Biaxial strain in the (0001) plane needed for a given strain normal to the plane in BaSrTi2O6 (R3m)

The aim is to find the biaxial strain in the (0001) plane at which BaSrTi2O6 (R3m) has a strain normal to the plane of -0.4 %, within 0.1 %. Method: PBEsol+SOC in the unnamed code. The search is limited to -2, -1, +1 and +2 %, as runs at other settings are not possible.

A run at +2 % yields -0.8 %.

The current value is too low. It is known that a crystal that is stretched in a plane usually gets thinner across it. This points to -1 %, and the run there gives 0.5 %.

A straight line through the last two runs reaches the target at about +1.1 %. The nearest available setting is +1 %, which gives -0.4 %.

Close enough to the target. Search finished after three runs.